We need the pressure that brings the volume per atom of ZrWMo4N6 (P3m1) to 9.931 Å³, within 0.010 Å³. Runs are made with PBEsol in VASP 6.6.1. The run grid is fixed at 0, 2, 4 and 8 GPa. Points between these settings cannot be run.

Run 1 at 0 GPa gives 10.156 Å³.

Current result: too high. From physics, pressure lowers the volume per atom. So the search moves to 4 GPa. Result: 10.044 Å³.

By a straight line through the last two results, the target lies at about 8.0 GPa. Closest setting: 8 GPa. It gives 9.938 Å³.

This falls within the tolerance, and the search is done.